Finding the biaxial strain in the (110) plane that gives BaCaTi2O6 (P4/mmm) a target in-plane stress

Using LDA in VASP, we looked for the biaxial strain in the (110) plane at which the in-plane stress of BaCaTi2O6 (P4/mmm) equals -5.1 GPa to within 1.0 GPa. Because runs can only be done at -2.4, -1.2, +1.2 and +2.4 %, the question has to be settled at one of these settings.

The first run, at +1.2 %, gives 4.6 GPa.

Our current value is too high. Physics points the way here: more stretching needs more tensile stress. Following that, we moved to -2.4 % and obtained -10.7 GPa.

Drawing a straight line through the last two results puts the target near -1.1 %, so we run at -1.2 %, the closest setting available, and get -5.1 GPa.

This lies within the tolerance of the target, so the search ends here, after three runs.